The question is which of 10 crystals that contain gallium has an effective electron mass of 0.104 mₑ, to within 0.010 mₑ. Candidates are calculated one after the other with LDA in CP2K 2026.2. All calculations start from structures that had been relaxed with r2SCAN. The starting point is the band gap of each candidate, taken from earlier calculations. The table lists them.

```json
[
  {"candidate": "Ga7As5P2", "structure": "R3m", "band gap (eV)": 0.522},
  {"candidate": "GaAlN2", "structure": "Cm", "band gap (eV)": 2.952},
  {"candidate": "ScGa5N6", "structure": "P3m1", "band gap (eV)": 2.011},
  {"candidate": "Al3Ga2P5", "structure": "R3m", "band gap (eV)": 1.470},
  {"candidate": "GaInS3", "structure": "C2/m", "band gap (eV)": 0.364},
  {"candidate": "YAl4Ga3N8", "structure": "Cm", "band gap (eV)": 2.340},
  {"candidate": "Al4GaInAs6", "structure": "C222", "band gap (eV)": 1.070},
  {"candidate": "Al5GaN6", "structure": "P31m", "band gap (eV)": 3.877},
  {"candidate": "Al3Ga3In2N8", "structure": "Pm", "band gap (eV)": 1.134},
  {"candidate": "GaInF6", "structure": "R-3", "band gap (eV)": 4.289}
]
```

In crystals that contain gallium, the effective electron mass has mostly increased with the band gap in earlier results. The search relies on this tendency when choosing candidates. The search starts with Al3Ga2P5, which gives 0.342 mₑ. Too high a value calls for a smaller band gap. The candidate GaInS3, with 0.364 eV, is calculated next and gives 0.101 mₑ. This crystal is therefore the one sought, and the search ends.